# Finding a crystal with a chosen formation energy among crystals of space group C2/m

Among 15 crystals of space group C2/m, one with a formation energy of -1.4934 eV/atom (tolerance 0.0600 eV/atom) is sought. Each candidate is calculated separately, r2SCAN in GPAW. Each candidate's mean atomic mass is known in advance, as follows:

<table>
<tr><th>candidate</th><th>mean atomic mass (u)</th></tr>
<tr><td>W6C5</td><td>106</td></tr>
<tr><td>TaWC2</td><td>97</td></tr>
<tr><td>HfCoNiSi2</td><td>70</td></tr>
<tr><td>ZrNbRe2</td><td>139</td></tr>
<tr><td>Cd3Pb9Te6Se4S2</td><td>139</td></tr>
<tr><td>TaW2Mo</td><td>161</td></tr>
<tr><td>Pb10SeS9</td><td>122</td></tr>
<tr><td>Li2ScSbS4</td><td>39</td></tr>
<tr><td>VW2Si4Ge2</td><td>75</td></tr>
<tr><td>Mg2ZnO3</td><td>27</td></tr>
<tr><td>Ta10NbV</td><td>163</td></tr>
<tr><td>GeSn4PbS6</td><td>79</td></tr>
<tr><td>Ti2WMoC4</td><td>53</td></tr>
<tr><td>RuSe4</td><td>83</td></tr>
<tr><td>GaIn2Te3</td><td>114</td></tr>
</table>

In earlier results for crystals of space group C2/m, mean atomic mass and formation energy mostly rise together: a higher mean atomic mass goes with a higher formation energy. The next candidate is chosen on that basis. The search starts at Ti2WMoC4, which gives a formation energy of -0.5653 eV/atom. Too high. Mg2ZnO3, whose mean atomic mass is 27 u, is lower in mean atomic mass and gives -2.4859 eV/atom. From the last two results on a straight line, the target lies at about 40 u in mean atomic mass. The run on Li2ScSbS4 (39 u) gives -1.3967 eV/atom. After three runs, no crystal was found. The search rule and the results point to a mean atomic mass from 27 u to 39 u. No remaining candidate lies in that window. Closest so far: Li2ScSbS4, with -1.3967 eV/atom.